# The density of YMnBi2 (I4/mmm) as a function of biaxial strain in the (100) plane, with a search for a target value

I look for the biaxial strain in the (100) plane at which the density of YMnBi2 (I4/mmm) comes to 8.79 g/cm³, within 0.02 g/cm³, using PBE in Quantum ESPRESSO. Runs were possible only at 0, +1.5, +3 and +4.5 %, so the answer is limited to these settings.

The first run, at 0 %, gives 8.94 g/cm³. So far the result is too high, and stretching a crystal usually lowers its density. I therefore tried +1.5 % next and got 8.79 g/cm³. This falls within the tolerance, so I ended the search.